Choosing the biaxial strain in the (111) plane that gives NbC (rock salt) a wanted product of resistivity and mean free path

We look for the biaxial strain in the (111) plane at which NbC (rock salt) has a product of resistivity and mean free path of 7.203 ×10⁻¹⁶ Ω m². A deviation of up to 0.005 ×10⁻¹⁶ Ω m² is accepted. The calculations use r2SCAN in the unnamed plane-wave code. Runs can be carried out at -0.8, 0, +0.8 and +1.6 % and at no other settings.

The first run is at 0 %. It gives 7.158 ×10⁻¹⁶ Ω m².

This is too low. With one run, the right direction is unknown. The second run uses +0.8 %. Its result is 7.202 ×10⁻¹⁶ Ω m².

This value is close enough to 7.203 ×10⁻¹⁶ Ω m². The search ends after two runs.